Screening crystals of space group P-3m1 by their band gap

Our task is to find a crystal. It should have a band gap of 4.3 eV, within 0.2 eV. The candidates are 10 crystals of space group P-3m1, and we calculate them one by one with HSE06 in VASP. The crystal structures were relaxed before these calculations. This was done with another method, PBEsol.

Each candidate has a known mean atomic mass. The following table lists them.

| candidate | mean atomic mass (u) |
|---|---|
| Li2CuBr3 | 53 |
| Mg2SiO4 | 20 |
| Hg2SnS3 | 103 |
| Lu2O3 | 80 |
| Sr3SeS2 | 68 |
| ZnPb2Te3 | 144 |
| SrMn2As2 | 69 |
| SrV2As2 | 68 |
| Mg3P2 | 27 |
| SrZn2P2 | 56 |

The mean atomic mass is a good guide here. For crystals of space group P-3m1, earlier results show that a higher mean atomic mass mostly means a smaller band gap. We choose candidates with this in mind. We start with SrV2As2. The calculation gives 0.0 eV. The result is below what we want. We turn to Mg2SiO4, which has a lower mean atomic mass of 20 u. Its calculation gives 6.6 eV. By a straight line through the last two points, the target lies near 37 u in mean atomic mass. Mg3P2 (27 u) is nearest and gives 1.8 eV. This search ends without finding the wanted crystal. The results so far narrow the mean atomic mass down to a range. The search rule narrows it in the same way. That range runs from 20 u to 27 u. No untried candidate has a mean atomic mass inside it. The closest we came was Mg2SiO4, at 6.6 eV.